Finding the pressure at which NiWSi (Amm2) reaches a target mean nearest-neighbour distance

At what pressure does NiWSi (Amm2) reach a mean nearest-neighbour distance of 2.3823 Å, within 0.0010 Å? Calculations with PET-OMAD-S in UPET can answer that, as follows. Only the following settings can be run: 0, 3, 6 and 12 GPa.

I started at 0 GPa, which gives 2.4105 Å. Here it helps to recall that pressure usually brings the atoms closer together. The value is currently too high, so the next run uses 3 GPa and gives 2.4030 Å. Drawing a straight line through the last two points puts the target near 11.3 GPa. I used 12 GPa, the closest available setting, and got 2.3826 Å. That falls within the tolerance around the target, which ends the search.